We're searching for the pressure that gives ScGaIn2O6 (P-6m2) a mean nearest-neighbour distance of 2.051 Å, plus or minus 0.002 Å, by running PET-OMat-S in UPET 0.3.1 at several settings. The set of possible runs is limited to 0, 2, 4, 6 and 8 GPa.

The first run, at 4 GPa, gives 2.042 Å. The current value is too low. It is known that pressure usually brings the atoms closer together. Following that, the next setting is 2 GPa, with a result of 2.050 Å. That meets the target of 2.051 Å within the tolerance. The search took two runs in total.